**Target minimum direct gap of In2SeS (P-6m2): scan over biaxial strain in the (0001) plane**

We searched for the biaxial strain in the (0001) plane that brought the minimum direct gap of In2SeS (P-6m2) to 0.386 eV, within 0.030 eV, using PBE+D3(BJ) calculations in VASP. The available settings were -1.6, -0.8, 0, +0.8 and +1.6 %, and no runs were made at other values.

A first run was made at -1.6 %. It gave 0.818 eV.

The opening run sat at one end of the range of settings, and its result was too high. That left settings on one side only, and the run at 0 % that followed gave 0.539 eV.

The last two runs, joined by a straight line, pointed to about +0.88 %. The next run was therefore made at +0.8 %, the nearest available setting, and gave 0.399 eV.

This met the requirement, and no further runs were made.